Which of the 10 crystals of space group P31m reaches a band gap of 0.90 eV, within 0.10 eV? The candidates are calculated in turn with PBE, using Quantum ESPRESSO 7.5. For each candidate, the volume per atom has already been calculated. These values are collected in the following table.

```
candidate    volume per atom (Å³)
Al5InN6                     11.42
ScAl5N6                     11.19
PtBi2                       27.09
AlGa2In3Sb6                 33.12
Cd6TeSe2S3                  28.94
AlGa2In3As6                 26.59
Cd2BiAsTe6                  32.56
Zn5BeO6                     11.25
GaIn5P6                     25.37
Cd2BiTe6N                   28.63
```

For crystals of space group P31m, earlier results indicate that a larger volume per atom mostly goes with a smaller band gap, and the choice of candidates is guided by this.

Starting with Cd2BiTe6N, the band gap is found to be 0.00 eV.

The value is below the target, which points to a smaller volume per atom. Accordingly, GaIn5P6 (volume per atom 25.37 Å³) is calculated and gives 0.59 eV.

Too low. We move to a smaller volume per atom and take Al5InN6, whose volume per atom is 11.42 Å³. The result is 2.90 eV.

In total, three runs were carried out. Their results, like the rule used to choose candidates, indicate that the wanted crystal should have a volume per atom between 11.42 Å³ and 25.37 Å³. Since no untried candidate lies within these bounds, the search stops at this point. The nearest value obtained was 0.59 eV, for GaIn5P6.